Target: a density of 5.239 g/cm³ for CoSi2 (fluorite), within 0.008 g/cm³. To get there, the biaxial strain in the (001) plane is changed and each run is calculated in VASP with LDA. The available settings are -4.5, -3, -1.5 and 0 %, and no others can be run.

Starting at -3 %, the calculation gives 5.293 g/cm³.

Stretching a crystal usually lowers its density. With the value too high, that points to -1.5 % as the next setting. Result: 5.237 g/cm³.

Close enough to 5.239 g/cm³. Stopped after two runs.

Interpolation between the runs puts exactly 5.239 g/cm³ at about -1.55 %.